Calculations with r2SCAN in GPAW seek the biaxial strain in the (100) plane at which the volume per atom of Ga3AlAs4 (I-42m) equals 23.05 Å³, within 0.02 Å³. Calculations are available only at 0, +0.5, +1 and +1.5 %.

The first run is made at 0 %. The result is 22.91 Å³. So far the value was too low. The search moved to +1 % because stretching a crystal usually gives it more volume. This run gave 23.16 Å³. By a linear estimate, the target lies at about +0.56 %. The run is made at +0.5 %, the nearest possible setting. It yields 23.04 Å³. The value is within the tolerance of the target, so the search stopped.